**Determination of the biaxial strain in the (100) plane at which ZnCu2GeSe4 (I-42m) attains a specified density**

Calculations with LDA in CP2K are carried out at several values of the biaxial strain in the (100) plane until the density of ZnCu2GeSe4 (I-42m) lies within 0.009 g/cm³ of 5.774 g/cm³. The settings open to calculation are restricted to -1, 0, +1 and +2 %.

The initial run is made at 0 % and gives 5.758 g/cm³.

The value so far is too low. Since stretching a crystal usually lowers its density, the next setting is -1 %, which gives 5.802 g/cm³.

The target of 5.774 g/cm³ lies between the results for -1 % and 0 %, which are neighbouring settings, but neither falls within the tolerance. The closer of the two is 0 %, at 5.758 g/cm³. A linear interpolation between them reaches the target at about -0.4 %.